Question: at which share of In replaced by Sc does the lattice parameter a of In2O3 (C2/m) reach 13.79 Å, within 0.03 Å? We answer this with SevenNet-0 calculations in SevenNet. Runs are only possible at 0, 33.3, 66.7, 83.3 and 100 %.

We start at 100 %. The result is 13.34 Å. The opening run used one end of the settings. Its value is below what we want. Only the settings on one side can help now. With 83.3 %, the result is 13.69 Å.

The last step went the right way but not far enough. The next run is further on, at 66.7 %. It gives 13.78 Å. That is within the tolerance of the target. The search ends here.